### Screening crystals of three elements by transverse speed of sound

The aim was to find which of 13 crystals of three elements had a transverse speed of sound of 3.14 km/s, within 0.10 km/s. The transverse speed of sound was calculated for one candidate at a time with SevenNet-l3i5 in SevenNet 0.13.0. Each candidate's volume per atom, as obtained in earlier calculations, is given in the following table.

```
candidate         structure  volume per atom (Å³)
Ge3Sn3N8                P-6                 14.87
TiMo2B6                R-3m                  8.72
AlInS3                  R32                 20.19
Sc4InN5                Immm                 11.83
GaCoO3     cubic perovskite                 10.05
NiPdPt2                Pmmm                 14.52
InCdAg2                Pmm2                 20.23
TiMoN2                 Pmm2                 10.21
Al7Co5Pt2              P2/m                 12.46
Si2Te3S                  C2                 32.76
SbNO             I2_12_12_1                 20.46
YAl3F12               Im-3m                 14.27
ScAlO3                   R3                 10.64
```

For crystals of three elements, earlier results indicated that the transverse speed of sound was mostly lower when the volume per atom was larger. Candidates were picked on that basis.

The first candidate was Sc4InN5, with a calculated transverse speed of sound of 4.76 km/s.

Too high. A larger volume per atom was sought, and InCdAg2, at 20.23 Å³, gave 0.88 km/s.

A straight line through the last two results put the target at a volume per atom of about 15.34 Å³. Of the remaining candidates, Ge3Sn3N8 came nearest (14.87 Å³) and gave 3.07 km/s.

This was the crystal sought, and the search for 3.14 km/s ended after three runs.